To find which of 8 crystals of space group Immm that contain oxygen had a band gap of 4.5 eV (tolerance 0.1 eV), I calculated the band gap candidate by candidate using GPAW 26.7.0 with HSE06@PBE. The crystal structures had been relaxed with PBE before these calculations.

The mean atomic mass of each candidate was already known and is listed below.

| candidate | mean atomic mass (u) |
|---|---|
| Sr2PdO3 | 54.94 |
| ZrHf2Si4SnO16 | 38.97 |
| Mg4CdO5 | 28.96 |
| HfSiGe2O8 | 39.99 |
| SiGeSn2O8 | 38.84 |
| Na2PtO2 | 54.61 |
| Mg3Zn2O5 | 28.37 |
| Mg2ZnO3 | 27.00 |

For crystals of space group Immm that contain oxygen, a higher mean atomic mass had mostly gone with a smaller band gap in earlier results. I chose candidates with that in mind. I started with HfSiGe2O8, which gave 3.8 eV. The result was below the target, so the next candidate needed a lower mean atomic mass. I chose Mg4CdO5 (28.96 u), which gave 3.7 eV. The step to Mg4CdO5 led away from the target, against expectation, so the mean atomic mass did not tell the whole story. The search continued. Since the value was too low, I went for Mg2ZnO3, with a lower mean atomic mass of 27.00 u. It came out at 4.5 eV. With this crystal inside the tolerance, the search was complete after three runs.